### Strain along [11-20] under uniaxial stress and the uniaxial stress of ZnPtF6 (R-3)

Calculations with WC in SIESTA show at which strain along [11-20] under uniaxial stress the uniaxial stress of ZnPtF6 (R-3) comes to -0.09 GPa, within 0.04 GPa. Only the settings -1, -0.5, +0.5 and +1 % are available for runs.

A first run at -1 % gives -0.23 GPa. A value that is too low calls for a change of setting. Since more stretching needs more tensile stress, the change went toward +0.5 %. This gave 0.30 GPa. Drawing a straight line through the last two results gives about -0.60 %. The run at -0.5 %, the nearest setting, yields -0.11 GPa. The result lies within the tolerance. No further runs are needed.